The aim is to find the biaxial strain in the (11-20) plane at which the volume per atom of GePb (wurtzite) reaches 31.9 Å³, within 0.1 Å³. Calculations with r2SCAN in GPAW 26.7.0 are used to answer this. Because the runs were restricted to -0.75, 0, +0.75 and +1.5 %, intermediate settings are not considered here.

A first calculation is made at 0 % and gives 31.6 Å³. It is known that stretching a crystal usually gives it more volume. With the current value too low, the search therefore continues at +1.5 %, where the result is 32.2 Å³. Drawing a straight line through the two most recent results puts the target near +0.75 %. The closest setting that can be used, +0.75 %, yields 31.9 Å³. That value is acceptable, and the search is complete.

Listed in the table that follows are all of the runs discussed above, from first to last.

```
strain (%)  volume per atom (Å³)
0                           31.6
1.5                         32.2
0.75                        31.9
```